## Target effective electron mass among crystals that contain nitrogen

Which of 15 crystals that contain nitrogen has an effective electron mass of 0.08 mₑ, within 0.02 mₑ? I calculate the effective electron mass with AM05 in VASP, one candidate at a time. The crystal structures had been relaxed with r2SCAN before these calculations. The minimum direct gap of each candidate is known from earlier calculations and is listed below.

```
candidate          minimum direct gap (eV)
Si3Ge3N8 (C2)                        3.155
YSc3In2N6 (Amm2)                     0.835
Al5AsP3N (Imm2)                      1.147
B6AsN5 (Cm)                          1.153
Hf3Ge3N8 (C2)                        1.785
CaAlNO (Pmc2_1)                      2.393
Al2GaB3N6 (P3m1)                     3.732
BeAl2SiN4 (I-42m)                    3.298
SnH5CI3N2 (Amm2)                     0.809
YSc4GaN6 (Cm)                        0.363
YSc4InN6 (Cm)                        0.498
AlCdNO (Pmc2_1)                      1.565
GaAlN2 (Cm)                          2.988
Ga5AsP3N (Imm2)                      0.511
Zr3Ge3N8 (C2)                        1.591
```

My choice was guided by earlier results for crystals that contain nitrogen. In these, a larger minimum direct gap mostly comes with a larger effective electron mass.

I start with BeAl2SiN4, whose effective electron mass comes out at 0.37 mₑ.

The result is too high. I move to a smaller minimum direct gap and try AlCdNO (1.565 eV), which gives 0.22 mₑ.

To bring the value down, I pick Ga5AsP3N, with a smaller minimum direct gap (0.511 eV), and get 0.08 mₑ.

This crystal meets the target of 0.08 mₑ, which ends the search.